# Screening crystals that contain zirconium for a target mean nearest-neighbour distance

Among 12 crystals that contain zirconium, one with a mean nearest-neighbour distance of 1.8577 Å, within 0.0400 Å, is sought. Calculations use PET-OMat-S+D3(BJ) in UPET, one candidate per run. Candidates and their mean atomic mass, known beforehand:

| candidate | structure | mean atomic mass (u) |
|---|---|---|
| ZrSiGeN4 | Cm | 35 |
| Zr3SiGe2N8 | C2 | 40 |
| ZrSiTe | P4/nmm | 82 |
| ZrO2 | I4_1/amd | 41 |
| ZrSn4Se2S8 | P3m1 | 65 |
| ZrHf3Se8 | P-3m1 | 105 |
| Zr2I3Br3 | Pm | 100 |
| Zr3TiSe8 | Pmm2 | 79 |
| MgZrN2 | R-3m | 36 |
| CaZrS3 | Pnma | 45 |
| Zr3HfS8 | C2/m | 59 |
| Zr2BrN2Cl | R3m | 54 |

Earlier results for crystals that contain zirconium mostly pair a higher mean atomic mass with a larger mean nearest-neighbour distance. The next candidate is chosen on that basis.

The first candidate is ZrHf3Se8, with a mean nearest-neighbour distance of 2.6700 Å.

The value is too high. ZrO2, whose mean atomic mass is lower at 41 u, gives 2.0737 Å.

To bring the value down, ZrSiGeN4 (mean atomic mass 35 u, so lower) is tried: 1.8462 Å.

The result lies within the tolerance, so the search stops at this crystal.